# Finding the share of Se replaced by S that gives Fe2Se3 (R-3c) a chosen volume per atom

At which share of Se replaced by S does the volume per atom of Fe2Se3 (R-3c) reach 15.36 Å³, within 0.10 Å³? Calculations with r2SCAN in VASP answer this. Runs can be made at 0, 33.3, 83.3 and 100 % only.

The search starts at 0 %. This gives 16.17 Å³.

A result that is too high at an extreme setting leaves settings on one side only. The search therefore continued with 83.3 %. This run gave 14.09 Å³.

A linear estimate from the last two runs puts the target near 32 %. The closest setting is 33.3 %, which gives 15.33 Å³.

This is close enough to the target. The search took three runs in all.